A crystal with a chosen work function among films with (100) faces

The task in this entry is to find, among 12 films with (100) faces, one whose work function is 4.731 eV within 0.040 eV. Each candidate is calculated separately with PBEsol in GPAW.

The following table collects the mean nearest-neighbour distances of the candidates, taken from earlier calculations.

```
candidate      crystal structure    film  mean nearest-neighbour distance (Å)
TaNbAsP(100)                Imm2   6.7 Å                               2.4720
V3B4(100)                   Immm   5.9 Å                               1.9304
AlPb(100)                   C2/m   5.3 Å                               2.9781
Zr2SiGe(100)              Pmn2_1   5.7 Å                               2.5790
VMnSi4(100)                 C2/m   3.8 Å                               2.4375
RuB2(100)                   Pmmn   7.1 Å                               1.8811
Si5C(100)                   Imm2   5.3 Å                               2.0255
NiGe(100)                   Pnma  10.7 Å                               2.3432
AlInBAs3(100)               Imm2   7.6 Å                               2.3039
TaW(100)                    Cmmm   8.0 Å                               2.6699
Al2CoCu(100)              Pmn2_1   4.1 Å                               2.3913
ZnCu6(100)                  C2/m   5.1 Å                               2.4766
```

In earlier results for films with (100) faces, crystals with a larger mean nearest-neighbour distance mostly had a smaller work function. I rely on this when picking the next candidate.

1. For Si5C(100), the first candidate, the result is 5.142 eV.
2. Too high. I therefore pick NiGe(100), whose mean nearest-neighbour distance is larger at 2.3432 Å, and obtain 4.727 eV.

This crystal meets the target of 4.731 eV, so the search ends here.